## Searching crystals that contain titanium for a crystal with a chosen transverse speed of sound

One of 10 crystals that contain titanium is wanted with a transverse speed of sound of 3.9 km/s, within 0.1 km/s. Candidates are calculated one at a time with PET-OMat-S, using UPET 0.3.1.

The table below gathers the volume per atom of each candidate, taken from earlier calculations.

| candidate | structure | volume per atom (Å³) |
|---|---|---|
| Ti4Al3CoCu8 | P4/mmm | 13.59 |
| TiNb2N3 | I4/mmm | 10.63 |
| TiSn3S8 | R-3m | 23.41 |
| Ti4AlCN4 | R3m | 9.59 |
| Li4ZrTi3 | I4mm | 19.40 |
| TiGaAu | half-Heusler | 18.84 |
| Hf2Ti2NbN5 | R3m | 10.73 |
| Ti3NbN4 | R-3m | 9.96 |
| TiCu4Mo | F-43m | 13.32 |
| TiPd3 | Cu3Au type | 15.09 |

Among crystals that contain titanium, the volume per atom and the transverse speed of sound tend to move in opposite directions in earlier results, so a larger volume per atom points to a lower transverse speed of sound. This helps decide where to look.

1. The calculation begins with TiSn3S8 and returns 2.6 km/s.
2. The result falls short, which calls for a crystal with a smaller volume per atom. The choice falls on TiGaAu, at 18.84 Å³, and the calculation gives 2.3 km/s.
3. TiGaAu breaks the rule of thumb by moving away from the target, so more than the volume per atom must be at work. The search continues nonetheless. Being too low, the result points towards a smaller volume per atom, so TiCu4Mo is tried next. Its volume per atom is 13.32 Å³, and it yields 2.6 km/s.
4. The value lies below the target. A smaller volume per atom is needed, and Ti4AlCN4, with 9.59 Å³, gives 5.4 km/s.
5. Drawing a straight line through the two latest results suggests a volume per atom of roughly 11.59 Å³. The nearest remaining candidate is Hf2Ti2NbN5, at 10.73 Å³, which yields 3.8 km/s.

Hf2Ti2NbN5 meets the target with 3.8 km/s, after five runs.